### Matching a set Fermi velocity: survey of crystals of space group Amm2

Which of 12 crystals of space group Amm2 has a Fermi velocity of 4.21 ×10⁵ m/s, within 0.10 ×10⁵ m/s? Candidates are calculated one by one, using LDA in VASP 6.6.1. The candidates and their known mean atomic masses are listed below.

```
candidate  mean atomic mass (u)
FeNiB2                     34.0
CrWB2                      64.4
FePdB2                     46.0
CaHfSi2                    68.7
CuRuBC                     46.9
SrHfPt2                   164.1
FePtB2                     68.1
ZrSiGe2                    66.1
FeCuBC                     35.6
NbWB2                      74.6
CdCu                       88.0
FeCoB2                     34.1
```

Past results for crystals of space group Amm2 suggest that a higher mean atomic mass mostly means a higher Fermi velocity, and this is used to guide the search.

FeNiB2 was calculated first and gives 2.29 ×10⁵ m/s. This is below the target, so a crystal with a higher mean atomic mass was chosen next: ZrSiGe2, whose mean atomic mass is 66.1 u. It gives 4.53 ×10⁵ m/s. From the last two results, a linear estimate puts the target at a mean atomic mass of roughly 61.5 u. Among those left, CrWB2 is nearest with 64.4 u. It yielded 4.21 ×10⁵ m/s. This crystal meets the requirement, and no further candidates need checking.